# Finding the biaxial strain in the (001) plane that gives HfO2 (P4_2/nmc) the wanted density

We want to find the biaxial strain in the (001) plane at which HfO2 (P4_2/nmc) has a density of 10.394 g/cm³, give or take 0.030 g/cm³. To find it, we run PBE in CP2K. Runs exist for -1.6, -0.8, 0, +0.8 and +1.6 %. Those are the only settings we can pick from.

We start at 0 % and get 10.552 g/cm³.

The value so far is too high. We know that stretching a crystal usually lowers its density, so the next setting should lie on the side that corrects this. That points to +1.6 %, which gives 10.264 g/cm³.

If we draw a straight line through the last two runs, it reaches the target at about +0.88 %. The nearest setting we can use is +0.8 %, and that gives 10.405 g/cm³.

That meets the target of 10.394 g/cm³ within the tolerance. The search took three runs in total.